## Adjustment of share of Si replaced by Sn to reach the required elastic constant C11 of Si3Ge3N8 (R-3m)

At which share of Si replaced by Sn does the elastic constant C11 of Si3Ge3N8 (R-3m) come to 481.93 GPa, within 10.00 GPa? PBE calculations in the unnamed plane-wave code were used to find out. Runs were possible only at 0, 33.3, 66.7 and 100 %.

A first calculation at 0 % returned 563.46 GPa. The search started from an end setting, where the value was found to be too high. This left settings on one side only. 66.7 % followed and yielded 416.74 GPa. The last two runs, joined by a straight line, indicated about 37 %. At 33.3 %, the closest available, the result was 478.15 GPa. This was within the tolerance, and the search ended after three runs.